Problem: which of 11 films that contain magnesium has an ionisation energy of 7.662 eV, within 0.090 eV? I calculate the ionisation energy with HSE06@PBE in GPAW, one candidate at a time. I did not relax the structures again, as this had been done beforehand with PBEsol. Earlier calculations give the band gap of each candidate, as listed below.

| candidate | crystal structure | film | band gap (eV) |
|---|---|---|---|
| MgCdSe2(100) | Pmn2_1 | 8.5 Å | 2.872 |
| MgZnSe2(11-20) | P3m1 | 8.2 Å | 3.384 |
| Mg2BeSi3N6(110) | – | 10 Å, Be at the surface | 4.194 |
| MgO(110) | rock salt | 6.0 Å | 3.604 |
| Mg3H2Br2Cl2(100) | – | 7 Å, Br at the surface | 5.364 |
| Mg2SiSnO6(100) | – | 10 Å, Sn at the surface | 4.177 |
| MgCd2O3(11-20) | P3m1 | 5.1 Å | 2.545 |
| MgCd2Se3(100) | I-4m2 | 8.6 Å | 2.568 |
| MgSnO3(0001) | R-3 | 14.1 Å | 4.590 |
| Mg2SeS(11-20) | R-3m | 5.6 Å | 1.351 |
| Mg3ZnSn2O6(100) | – | 13 Å, Sn at the surface | 2.391 |

Earlier results for films that contain magnesium show that those with a larger band gap mostly have a higher ionisation energy. I use this to choose the next candidate. The first candidate is Mg2SeS(11-20). Its ionisation energy is 5.211 eV. The result is below the target. Next I try Mg2BeSi3N6(110), whose band gap is larger (4.194 eV), and obtain 7.238 eV. A straight line through the last two results puts the target at a band gap of about 4.789 eV. Of the crystals left, MgSnO3(0001) comes nearest (4.590 eV), and it gives 7.440 eV. The straight line through the last two results crosses the target at a band gap of about 5.025 eV. I therefore calculate Mg3H2Br2Cl2(100) (5.364 eV), which gives 8.087 eV. After four runs, the results and the rule that guided the search place the wanted crystal at a band gap between 4.590 eV and 5.364 eV. None of the candidates I have not yet tried has a band gap in that range, so the search ends without a match. The closest result I obtained was that of MgSnO3(0001), at 7.440 eV.